# ZrTi2SnO8 (Pmm2): finding the right pressure for a target mean nearest-neighbour distance

What pressure puts the mean nearest-neighbour distance of ZrTi2SnO8 (Pmm2) at 1.9639 Å? Within 0.0006 Å is good enough. We try settings one by one with PBEsol in VASP. The choices are 0, 3, 6 and 9 GPa. Those are the only settings we can run.

First run: 0 GPa. Result: 1.9709 Å. So far the value is too high. We know that pressure usually brings the atoms closer together. So the next setting is 6 GPa. It gives 1.9656 Å. A linear estimate from the last two runs says about 7.9 GPa. Closest available is 9 GPa. It gives 1.9627 Å. Between 6 GPa and 9 GPa there is nothing else to try. The target 1.9639 Å lies between them, yet both results miss the tolerance. We report 9 GPa, with 1.9627 Å, as the closest. A straight line between the two suggests 7.8 GPa.